This section describes a search for the thickness of a film with (100) faces that brings the mean nearest-neighbour distance of ZrTiO4 (Pmma) to 1.896 Å, within a tolerance of 0.002 Å. All runs used r2SCAN+D3(BJ) in the unnamed code. Runs could be performed only at 3.9, 5.8, 7.8 and 9.7 Å.

The first run, at 7.8 Å, gives 1.922 Å. This lies above the target. To learn in which direction the value changes, a second run was made at 3.9 Å, giving 1.896 Å. This is within the tolerance of the target, and the search ends here.